For Sc3InN4 (Pmmm), the share of Sc replaced by Al was sought at which the band gap equals 0.512 eV to within 0.070 eV, using VASP 6.6.1 with LDA. Runs can be carried out at 0, 33.3, 66.7 and 100 % and at no other settings.

Starting at 33.3 % gave 0.704 eV.

The value exceeds the target, and with a single point the direction of change is unknown. A second calculation at 0 % gave 0.526 eV. This is within the tolerance of the target, and the search was ended after two runs.